Runs with PBEsol in SIESTA search for the strain along [001] under uniaxial stress that brings the mean nearest-neighbour distance of NiSe (P4_2/mmc) to 2.3135 Å, within 0.0010 Å. The available settings are -3, -1.5, 0, +1.5 and +3 %, and nothing in between can be run.

At 0 %, the first result is 2.3036 Å. So far the result is too low, and stretching a crystal usually moves its atoms apart. That points to +1.5 %, which gives 2.3084 Å. From the last two runs, a linear estimate gives roughly +3.1 %. +3 % is the nearest setting on offer, and it yields 2.3137 Å. That is within the tolerance of the target, so the search ends.